Density of crystals of two elements and selection of a candidate

Among 16 crystals of two elements, a crystal with a density of 4.0 g/cm³ ± 0.3 g/cm³ is sought. Candidates are calculated one after another using VASP at the RPBE level. The mean atomic mass is known for all candidates, as shown in the table.

| candidate | structure | mean atomic mass (u) |
|---|---|---|
| ScGe | Cmcm | 58.8 |
| GaSb | I-4m2 | 95.7 |
| CuO | zinc blende | 39.8 |
| GaN | zinc blende | 41.9 |
| TiO | P4/mmm | 31.9 |
| Rb3Ba | I4/mmm | 98.4 |
| CaF2 | fluorite | 26.0 |
| HfO2 | rutile | 70.2 |
| FeSi2 | P4/mmm | 37.3 |
| TaP | I4_1md | 106.0 |
| PbS | rock salt | 119.6 |
| Al2Cu | antifluorite | 39.2 |
| HfO2 | P4_2/nmc | 70.2 |
| LiHg | CsCl type | 103.8 |
| ZnS | P6_3mc | 48.7 |
| K2S | antifluorite | 36.8 |

Earlier results for crystals of two elements show that those with a higher mean atomic mass mostly have a higher density. This is used to guide the choice of candidates. K2S was calculated first and yielded 1.6 g/cm³. To bring the value up, the next pick had a higher mean atomic mass. It was ScGe, whose mean atomic mass was 58.8 u, and the result was 4.9 g/cm³. A straight line through the last two results put the target at a mean atomic mass of about 52.8 u. Of the remaining candidates, ZnS came nearest (48.7 u) and gave 3.9 g/cm³. The target of 4.0 g/cm³ is thereby met within the tolerance, and this crystal is identified as the one sought.